The aim is a mean nearest-neighbour distance of 2.535 Å for Al7NiPt2Ru4 (P4mm), within 0.002 Å, and the setting to vary is the strain along [110] under uniaxial stress. Each run is an r2SCAN calculation in VASP. Runs are possible at -2.4, -1.6, -0.8 and 0 %, and at no other settings.

To start, I take 0 % and get 2.552 Å. I have a value that is too high. Because stretching a crystal usually moves its atoms apart, the next setting to try is -1.6 %, and it yields 2.528 Å. If the value changed linearly, the target would be reached at about -1.13 %. The closest available setting is -0.8 %. It gives 2.540 Å. No available setting works here. The target of 2.535 Å falls between the results of the neighbours -1.6 % and -0.8 %, and neither is within the tolerance. The closest is -0.8 % at 2.540 Å. Interpolating linearly, I would expect the target at roughly -1.13 %.

For reference, here are all of these runs in the order I carried them out.

\begin{tabular}{lr}
\hline
strain (\%) & mean nearest-neighbour distance (Å) \\
\hline
0 & 2.552 \\
-1.6 & 2.528 \\
-0.8 & 2.540 \\
\hline
\end{tabular}